We screen 12 crystals that contain zinc for a mean nearest-neighbour distance of 2.7127 Å, within 0.0300 Å, calculating one candidate after another with r2SCAN in VASP 6.6.1. The mean atomic mass of each candidate is already known:

| candidate | structure | mean atomic mass (u) |
|---|---|---|
| Zn3PbS4 | Pm-3m | 66.45 |
| Mg3Zn2CdSe6 | P3m1 | 65.83 |
| SrZnO2 | P4/mmm | 46.25 |
| Zn6TeS5 | P31m | 56.68 |
| MgZnO2 | Fd-3m | 30.42 |
| ZnRu2Ge | P4/mmm | 85.04 |
| ZnSnN2 | Pmn2_1 | 53.03 |
| Zn2SeS | P-4m2 | 60.45 |
| Mg3ZnSi2O8 | R-3m | 23.03 |
| Zn2Cd2TeS3 | P3m1 | 72.42 |
| ZnSnSbP | Pmm2 | 84.21 |
| MgZnCd3Te5 | R3m | 106.49 |

Earlier results for crystals that contain zinc show that those with a higher mean atomic mass mostly have a larger mean nearest-neighbour distance, which guides the choice.

We start with ZnSnSbP, which gives 2.5082 Å. Too low, so we move to a higher mean atomic mass: MgZnCd3Te5, with 106.49 u, gives 2.7684 Å. To lower the result, ZnRu2Ge is chosen for its lower mean atomic mass of 85.04 u. It gives 2.5763 Å. Search outcome: none found. The rule guiding the search, together with the values obtained so far, points to a mean atomic mass from 85.04 u to 106.49 u. None of the remaining candidates lies in this interval. The nearest value, 2.7684 Å, was obtained for MgZnCd3Te5.